Question: at which biaxial strain in the (001) plane does the band gap of KLaZr2O6 (I-42m) reach 4.33 eV, within 0.01 eV? Calculations with r2SCAN in VASP are used to find out. The available settings are -3.6, -2.4, -1.2 and 0 %, and no others can be run.

Run 1, at 0 %, yields 4.22 eV. First run used the outermost setting, and the value was too low. That leaves settings on one side only. Next: -1.2 %, which gives 4.33 eV. This meets the target of 4.33 eV. Search ends.